This section looks for the biaxial strain in the (100) plane that gives Y3Sc2AlN6 (Cm) a density of 5.160 g/cm³, within 0.007 g/cm³. All runs use PBEsol in VASP 6.6.1. Calculations are available only at -0.8, 0, +0.8 and +1.6 %.

Run 1 is at 0 % and gives 5.213 g/cm³.

A result that is too high calls for a change of setting. The change is chosen because stretching a crystal usually lowers its density. +0.8 % is taken next. It yields 5.163 g/cm³. This is within the tolerance. The search ends here.